Search for SrTiN2 (P4/nmm): at what pressure is the minimum direct gap equal to 1.809 eV, within 0.010 eV? Each run is an HSE06 calculation in Quantum ESPRESSO. Relaxation of the structures was done earlier, with PBEsol. Runs are available only at 0, 5, 10, 15 and 20 GPa.

Starting at 0 GPa gives 1.864 eV. Since the first value was too high and came from an end setting, the search can only move one way. It moves to 10 GPa, which gives 1.763 eV. The last two runs, joined by a straight line, point to about 5.4 GPa. The closest available setting is 5 GPa, which gives 1.813 eV. That is close enough to 1.809 eV. Search done after three runs.